### On the pressure required for a chosen density in YSc2N3 (Immm)

This search looks for the pressure at which the density of YSc2N3 (Immm) equals 5.05 g/cm³, with a tolerance of 0.01 g/cm³. The calculations are done with r2SCAN in VASP. Runs can be performed at 0, 2, 4, 6 and 8 GPa and at no other settings.

Run one is made at 6 GPa and gives 5.01 g/cm³. It is established that pressure raises the density. With the value so far too low, the search continues at 8 GPa. The result is 5.05 g/cm³. This is within the tolerance, and the search ends.